**Crystals that contain mercury screened for a target transverse speed of sound**

The task is to find a crystal among 15 crystals that contain mercury whose transverse speed of sound is 1.60 km/s. A deviation of 0.04 km/s is allowed. We calculate one candidate after another with PET-MAD-S 1.6 in UPET 0.3.1.

The following table gives the known mean atomic mass of every candidate.

```
candidate        structure  mean atomic mass (u)
Mg3Hg2S5             I-4m2                    63
Hg4Te3Se             I-42m                   158
HgSiSbAs        I2_12_12_1                   106
Hg2AsI                R-3m                   151
Cu2HgSiTe3Se            Cc                   102
CuAg3Hg2Sn2Te8          C2                   128
MgCd2HgSe4           I-42m                    96
La3CdHg2             P-3m1                   155
CdHg2SnTe4            Pmmm                   143
Zn3Hg3Te5Se           P3m1                   126
HgCdTe2               P3m1                   142
Zn6BeHgS8             P3m1                    54
ZnHg4S5                R3m                   103
Mg5Hg3SeS7            P3m1                    64
Zn2CdHgS4             P3m1                    72
```

Among crystals that contain mercury, a higher mean atomic mass mostly goes with a lower transverse speed of sound. This is known from earlier results. It guides the choice of candidates. We start with HgSiSbAs. The result is 2.05 km/s. Too high. We move to a higher mean atomic mass and choose HgCdTe2 (142 u). The result is 1.44 km/s. By a straight line through the last two results, we need a mean atomic mass of about 133 u. CuAg3Hg2Sn2Te8 has 128 u, the nearest value left. Its result is 1.38 km/s. With CuAg3Hg2Sn2Te8, the result moved in the wrong direction. The rule of thumb failed here. Other factors besides the mean atomic mass must matter. The search goes on. We are below the target. Next is Zn3Hg3Te5Se, with a lower mean atomic mass of 126 u. Its result is 1.60 km/s. This is the crystal we were looking for. The search stops here.